Finding the pressure that gives Sr3ZrHfTiO9 (Amm2) a chosen density

Calculations with rev-vdW-DF2 in CP2K 2026.2 are used to find out at which pressure the density of Sr3ZrHfTiO9 (Amm2) equals 6.330 g/cm³, within 0.020 g/cm³. Only the following settings are available for runs: 0, 3, 6 and 12 GPa.

The run at 0 GPa comes first and gives 5.934 g/cm³.

Because pressure raises the density, a result that is too low points toward 3 GPa. Running at 3 GPa, we obtain 6.039 g/cm³.

Drawing a straight line through the last two results, we expect the target near 11.3 GPa. We run at 12 GPa, the closest setting available, and obtain 6.324 g/cm³.

The value falls within the tolerance, so no further runs are needed. In all, the search took three runs.